## Minimum direct gap of La2Ti2O7 (Cmc2_1) as a function of strain along [010] under uniaxial stress

We determine, with PBE+rVV10L in VASP, the strain along [010] under uniaxial stress at which La2Ti2O7 (Cmc2_1) attains a minimum direct gap of 2.93 eV to within 0.01 eV. The underlying crystal structures were obtained by relaxation with PBEsol. Calculations are available only at -3.6, -2.4, -1.2 and 0 %.

At 0 %, the result is 2.96 eV. The opening run at an extreme setting came out too high, which leaves settings on one side only. At -2.4 %, the value is 2.90 eV. The last two results, joined by a straight line, meet the target near -1.2 %. At -1.2 %, the closest available setting, the value is 2.94 eV. This meets the target of 2.93 eV within tolerance, ending the search after three runs.